## Search over thickness of a film with (010) faces for a prescribed minimum direct gap of ZnHg3Te2Se2 (Cm)

The question is at which thickness of a film with (010) faces the minimum direct gap of ZnHg3Te2Se2 (Cm) equals 1.9 eV, to within 0.1 eV. It is answered by WC calculations carried out in SIESTA. The crystal structures were relaxed beforehand with PBEsol. Runs are available only at the following settings: 4.4, 6.6, 8.7 and 10.9 Å.

Starting at 8.7 Å, the result is 1.1 eV.

Result too low. To establish the direction, the next run is at 6.6 Å: 1.3 eV.

Moving further in the same direction, to 4.4 Å, gives 1.8 eV.

This value lies within the tolerance around the target of 1.9 eV, so the search stops here.